Calculations with PBE in SIESTA serve to find the share of Si replaced by Ge that brings the formation energy of ZrHfCo4Si4 (Cmmm) to -0.4645 eV/atom, to within 0.0200 eV/atom. Calculations are available only at 0, 25, 50, 75 and 100 %, so the answer must be chosen from these settings.

The first run, at 0 %, gives -0.7642 eV/atom. A value below the target at the extreme first setting leaves only the settings on one side. Of these, 50 % comes next and yields -0.5706 eV/atom. A straight line through the last two runs reaches the target near 77 %. The nearest available setting, 75 %, gives -0.4771 eV/atom. The target of -0.4645 eV/atom is thereby reached within the tolerance, after three runs in total.